The goal is a mean nearest-neighbour distance of 2.4862 Å for Ba2Bi2Se3O2 (C2/m), give or take 0.0005 Å. The question is what strain along [010] under uniaxial stress gets there. We use PBEsol calculations in VASP to find out. Runs were possible at a fixed set of settings only. These were -1.5, -0.75, 0, +0.75 and +1.5 %.

We start at +1.5 %. The result is 2.4930 Å. The current value is too high. Here the physics helps, since stretching a crystal usually moves its atoms apart. The next setting is therefore +0.75 %. It gives 2.4905 Å. A linear estimate from the last two results points to about -0.54 %. We run the closest setting, -0.75 %, and get 2.4859 Å. The value is within the tolerance. No further runs are needed.